### Setting the volume per atom of RuBr3 (P6_3/mcm) through adjustment of the biaxial strain in the (0001) plane

Using GPAW with PBE+D3(BJ), a series of runs is made to locate the biaxial strain in the (0001) plane at which the volume per atom of RuBr3 (P6_3/mcm) matches 24.89 Å³ to within 0.10 Å³. The available runs are restricted to -2.4, -1.2, 0, +1.2 and +2.4 %.

The first run, at 0 %, gives 25.95 Å³.

The value so far is too high. Since stretching a crystal usually gives it more volume, the next setting lies on the side this indicates, and -2.4 % gives 24.86 Å³.

This falls within tolerance, so the search is complete after two runs.